Find one of 12 crystals that contain copper whose maximum zone-centre phonon frequency without LO shift is 299.00 cm⁻¹, within 5.00 cm⁻¹. You compute the candidates one after another using PET-OMat-S in UPET. The table below lists the volume per atom of each candidate, taken from earlier calculations.

```
candidate           volume per atom (Å³)
CoCuAgSn (R3m)                    15.732
Ga2CuPt (P4/mmm)                  14.750
Cu3Pt3Si2 (Pmmm)                  13.503
Al2Ni3Cu3 (R-3m)                  11.802
AlCu2Mo3 (P4/mmm)                 14.285
CoCu2PbSe4 (I-42m)                23.637
CuAg3Pd2Sn2 (Amm2)                17.477
NiCuSnBi (Pmm2)                   19.480
CuAg2Ir3 (P3m1)                   15.101
NiCuPdSn (F-43m)                  14.757
Co3Ni2Cu2 (I4mm)                  11.080
Ni4CuAgSb2 (Pm)                   14.423
```

The choice follows a trend from earlier results for crystals that contain copper. Where the volume per atom is larger, the maximum zone-centre phonon frequency without LO shift is mostly lower.

The search begins with NiCuSnBi. The calculation yields a maximum zone-centre phonon frequency without LO shift of 241.01 cm⁻¹. Since the value falls short of the target, CoCuAgSn comes next, with a smaller volume per atom of 15.732 Å³. It gives 194.79 cm⁻¹. Contrary to the rule, CoCuAgSn moves away from the target. So the volume per atom is only part of the picture, and the search goes on. To raise the value, you take Al2Ni3Cu3, with a smaller volume per atom (11.802 Å³), and obtain 314.33 cm⁻¹. From a linear estimate, the target sits at a volume per atom of about 12.306 Å³. Cu3Pt3Si2, with 13.503 Å³, is the nearest candidate left and gives 296.80 cm⁻¹. The value is close enough to 299.00 cm⁻¹, so this crystal is the answer.